This section determines the pressure at which the density of AlIn2AsP2 (P3m1) equals 4.500 g/cm³ to within 0.020 g/cm³, using r2SCAN calculations in GPAW. Calculations can be carried out only at 0, 1.5, 3 and 6 GPa.

A first calculation at 0 GPa gives 4.408 g/cm³. The current value is too low. It is known that pressure raises the density. The search therefore moves to 1.5 GPa, which yields 4.498 g/cm³. Since this is within the tolerance, the search terminates here, having required two runs.